**Finding a crystal with a target electron affinity among films with (110) faces**

The task: find, among 11 films with (110) faces, a crystal whose electron affinity comes within 0.10 eV of 2.67 eV. SIESTA computes one candidate after the other with PBEsol+D3. From earlier calculations, the band gap of each candidate is known. The values are as follows.

```
candidate      crystal structure    film  band gap (eV)
RbCl(110)              CsCl type  13.7 Å            4.7
RbI(110)               CsCl type  18.5 Å            3.3
ZnF2(110)                 rutile  13.6 Å            3.4
ZnO(110)             zinc blende   6.4 Å            1.6
Sn2IF3(110)                 Cmcm   8.1 Å            2.8
GaCuSe2(110)               I-42d   7.9 Å            1.3
CdTe(110)            zinc blende   9.2 Å            1.6
ZnS(110)             zinc blende   9.6 Å            2.7
Zn2CdO3(110)              Cmc2_1  10.1 Å            0.9
In2Ge2O7(110)               C2/m  16.0 Å            1.4
AlAs(110)            zinc blende  22.3 Å            0.9
```

For films with (110) faces, earlier results link the two properties in opposite directions: where the band gap is larger, the electron affinity is mostly smaller. That pattern steers the search. We begin with ZnS(110), which gives 3.42 eV. To bring the value down, we try RbI(110), with a band gap of 3.3 eV, which is larger. It returns 1.45 eV. Drawing a straight line through the latest two points, we expect the target at a band gap of about 2.9 eV. Sn2IF3(110), with 2.8 eV, is the nearest choice and returns 2.70 eV. That matches the target of 2.67 eV, and the search ends after three runs.